At which pressure does the Drude plasma energy of ZrC (rock salt) reach 3.32 eV, within 0.01 eV? PBEsol calculations in VASP answer this. Calculations are available only at 0, 5, 10, 15 and 20 GPa.

The search starts at 0 GPa, which gives 3.21 eV.

Since the first run sat at the edge of the available settings and fell short of the target, the search can move in one direction only. 5 GPa comes next and yields 3.24 eV.

The linear estimate from the last two runs is about 18.3 GPa. The closest setting available is 20 GPa, which gives 3.36 eV.

A straight line through the last two runs reaches the target at about 15.0 GPa. The nearest available setting, 15 GPa, gives 3.33 eV.

The result lies close enough to 3.32 eV, within the tolerance, and the search is complete.

The table gives every run from this text, in order of execution.

| pressure (GPa) | Drude plasma energy (eV) |
|---|---|
| 0 | 3.21 |
| 5 | 3.24 |
| 20 | 3.36 |
| 15 | 3.33 |